The search is for a crystal among 9 crystals of space group C2/m whose formation energy is −2.2094 eV/atom within 0.0900 eV/atom. Calculations with r2SCAN in VASP are done for one candidate at a time. The following table lists the previously calculated mean nearest-neighbour distance of each candidate.

| candidate | mean nearest-neighbour distance (Å) |
|---|---|
| Ag2Pt3 | 2.777 |
| Al3In5P8 | 2.566 |
| Ca2AuO3 | 2.173 |
| TiTa5C6 | 2.212 |
| Ge5Se3S2 | 2.724 |
| GaIn2Te3 | 3.030 |
| WMo5 | 2.732 |
| ZrGe3O8 | 1.910 |
| Mg2TaN3 | 2.129 |

Earlier results for crystals of space group C2/m indicate that those with a larger mean nearest-neighbour distance mostly have a higher formation energy, and the choice was guided by this.

For Ag2Pt3, taken as the first candidate, 0.0227 eV/atom is obtained.

Too high a value is obtained, so the search moves to a smaller mean nearest-neighbour distance. Mg2TaN3, at 2.129 Å, gives −1.3669 eV/atom.

This is too high, so a crystal with a smaller mean nearest-neighbour distance is taken next: ZrGe3O8, with a mean nearest-neighbour distance of 1.910 Å. It gives −2.2593 eV/atom.

The result lies within tolerance, so this is the crystal being searched for.